For ZnSe (zinc blende), the biaxial strain in the (001) plane giving a density of 5.189 g/cm³ within 0.009 g/cm³ is sought through r2SCAN calculations in VASP. Within this study, simulations are restricted to -2, -1, 0, +1 and +2 %.

Initially, at -1 %, the value is 5.314 g/cm³. The value so far is too high. Since stretching a crystal usually lowers its density, the next run uses +1 % and gives 5.224 g/cm³. A straight line through the last two runs reaches the target near +1.8 %. The nearest available setting, +2 %, gives 5.185 g/cm³. Since this matches the target of 5.189 g/cm³ within the tolerance, no further runs are needed.